We search for the share of Sn replaced by Ge that brings the lattice parameter c of Si2SnC (R3m) to 18.29 Å within 0.03 Å, using r2SCAN in the unnamed code. Runs are available at 0, 33.3, 66.7 and 100 % and at no other setting.

At 33.3 %, the first calculation yields 18.04 Å. The first value falls below the target, and a single run leaves the direction open. A run at 100 % gives 17.62 Å. The wrong direction, then. A run on the other side, at 0 %, returns 18.28 Å. This falls inside the tolerance, and no further run is needed.